Finding the biaxial strain in the (001) plane that gives TaNbV2O10 (Amm2) a target minimum direct gap

Calculations with LDA+U in VASP are used to find out at which biaxial strain in the (001) plane the minimum direct gap of TaNbV2O10 (Amm2) equals 1.80 eV, to within 0.01 eV. The calculations start from structures that were relaxed earlier with PBE. Calculations are possible at 0, +1, +2 and +3 %. Settings in between these values are not covered.

The starting point is 0 %, and the result there is 1.74 eV.

With the first run at the edge of the available settings already too low, the search can only continue in one direction. It proceeds to +1 %, where the result is 1.80 eV.

This value matches 1.80 eV within the tolerance, which ends the search.